# Tuning the volume per atom of Al2Ga2InSb5 (Imm2) through the biaxial strain in the (100) plane

To find the biaxial strain in the (100) plane at which Al2Ga2InSb5 (Imm2) attains a volume per atom of 30.977 Å³, within 0.080 Å³, we performed a series of MACE-MPA-0 calculations with MACE. Since runs are possible only at -2, -1, 0, +1 and +2 %, the answer is restricted to these values.

We began at +2 %, where the calculation yields 31.842 Å³. It is known that stretching a crystal usually gives it more volume. As the current result was too high, this pointed to +1 % as the next setting, and the run there gave 31.408 Å³. The straight line defined by the last two results crosses the target at approximately 0.0 %, so the next run was made at 0 %, the nearest available setting. It yields 30.988 Å³. This is close enough to the target of 30.977 Å³ to fall within the tolerance, which ended the search.